# Tuning the mean nearest-neighbour distance of AlP (wurtzite) through the pressure

We searched for the pressure that gave AlP (wurtzite) a mean nearest-neighbour distance of 2.3559 Å, within 0.0007 Å. The calculations used PBEsol in Quantum ESPRESSO 7.5. Runs were possible only at 0, 0.5, 1 and 1.5 GPa.

At 0 GPa, the first run gave 2.3650 Å.

The current value was too high. The next step followed from the fact that pressure usually brings the atoms closer together. We chose 1 GPa. It gave 2.3562 Å.

That met the tolerance. The search was over after two runs.